# Dependence of the density of LaLuAl2O6 (I-42m) on the biaxial strain in the (001) plane

Calculations with PBE, performed in the unnamed plane-wave code, are used to find the biaxial strain in the (001) plane at which LaLuAl2O6 (I-42m) has a density of 7.14 g/cm³, allowing a deviation of 0.01 g/cm³. Calculations are available only at the settings 0, +1, +2 and +3 %.

The initial run is made at 0 % and gives 7.22 g/cm³. The value so far is too high. Since stretching a crystal usually lowers its density, the next run used +1 %, which gave 7.13 g/cm³. That result is within the tolerance, and the search is complete after two runs.